### Protocol: the biaxial strain in the (001) plane needed for a target volume per atom of Si3Ge3N8 (Cc)

Using Quantum ESPRESSO 7.5 with PBE, I determine at which biaxial strain in the (001) plane the volume per atom of Si3Ge3N8 (Cc) is 11.44 Å³, to within 0.03 Å³. I can run the calculations only at the following settings: -1.2, 0, +1.2 and +2.4 %.

My first calculation is at 0 %, with a result of 11.66 Å³.

The last run left the value too high. Given that stretching a crystal usually gives it more volume, the next setting should be -1.2 %. With it I get 11.46 Å³.

This is close enough to 11.44 Å³, so no further run is needed.